The aim is the biaxial strain in the (001) plane at which NaPN2 (I-42d) has a minimum direct gap of 4.499 eV, to within 0.010 eV. Calculations use PBEsol in Quantum ESPRESSO 7.5. The choice is limited to 0, +1.5, +3 and +4.5 %, since calculations are possible at these settings and at no others.

The first run, at 0 %, gives 4.772 eV.

The first run used the setting at one end of the range, and its result was too high. Only settings on one side remain, so the next run used +1.5 %, which gave 4.730 eV.

The result moved the right way, though not far enough. At +3 %, the next run gives 4.638 eV.

A straight line through the last two runs reaches the target at about +5.3 %. The nearest available setting, +4.5 %, gives 4.494 eV.

This is within the tolerance. The search is complete after four runs.